Which of 10 crystals of space group R-3 has a band gap of 6.4 eV, within 0.2 eV? This is found by calculations with G0W0@PBEsol in VASP, one candidate at a time. Relaxation of the structures was done beforehand, with PBEsol.

The table below gives the known mean atomic mass of every candidate.

| candidate | mean atomic mass (u) |
|---|---|
| LaZn2SbO6 | 48.7 |
| Al2O3 | 20.4 |
| Ba2LaTaO6 | 69.1 |
| LiAsF6 | 24.5 |
| MgGeO3 | 29.0 |
| AlGaO3 | 28.9 |
| TeSO6 | 32.0 |
| Y2AlGaO6 | 37.1 |
| LaMg2SbO6 | 40.5 |
| SiGe3O8 | 31.2 |

Earlier results are available for crystals of space group R-3. They show that those with a higher mean atomic mass mostly have a smaller band gap, and the candidates are chosen accordingly.

The first candidate is Al2O3. Its band gap comes out as 8.5 eV.

This is too high. So a crystal with a higher mean atomic mass is taken next: TeSO6, with 32.0 u. It gives 2.7 eV.

The last two results are joined by a straight line. It meets the target near a mean atomic mass of 24.6 u. So LiAsF6 is taken, at 24.5 u, and gives 10.3 eV.

By a linear estimate, a mean atomic mass of about 28.3 u is needed. The closest remaining candidate is AlGaO3 (28.9 u). The result is 6.4 eV.

This crystal is accordingly the one looked for, and no further crystals are examined.